# Zr3Ti5N4 (Amm2): finding the share of Zr replaced by Hf that gives a chosen lattice parameter a

We seek the share of Zr replaced by Hf at which the lattice parameter a of Zr3Ti5N4 (Amm2) comes to 6.2708 Å, within 0.0030 Å. Each run is a calculation with PET-OMat-S in UPET 0.3.1. Calculations can be run only at the settings 0, 33.3, 66.7 and 100 %.

We begin at 66.7 %. The result is 6.2543 Å. The value falls short of the target. To learn the direction, we try 0 %, which gives 6.2757 Å. The target lies between the results at 0 % and 66.7 %. The next run is therefore at 33.3 %, between the two, and gives 6.2629 Å. The results for 0 % and 33.3 % enclose the target of 6.2708 Å. These two settings are adjacent among those available. Neither is close enough to the target. The better of the pair is 0 %, at 6.2757 Å. A straight line through both results crosses the target at roughly 13 %.

The following table gathers the runs just described. Their order is the order of execution.

| share replaced (%) | a (Å) |
|---|---|
| 66.7 | 6.2543 |
| 0 | 6.2757 |
| 33.3 | 6.2629 |